The mean nearest-neighbour distance of Al5InN6 (P3m1) is to be brought to 1.902 Å, within 0.001 Å, by choice of the biaxial strain in the (0001) plane. Runs at several settings are calculated with PET-OMAD-S in UPET 0.3.1. No settings other than -2.4, -1.6, -0.8 and 0 % are accessible for the runs.

First, 0 % is tried. This gives 1.909 Å. Because stretching a crystal usually moves its atoms apart, a value that is too high indicates on which side the next setting should lie. The setting -0.8 % was taken and yielded 1.906 Å.

A straight line through the last two runs reaches the target at about -1.87 %. The nearest available setting, -1.6 %, gives 1.902 Å. With this, the target of 1.902 Å is met within the tolerance, and the search is ended.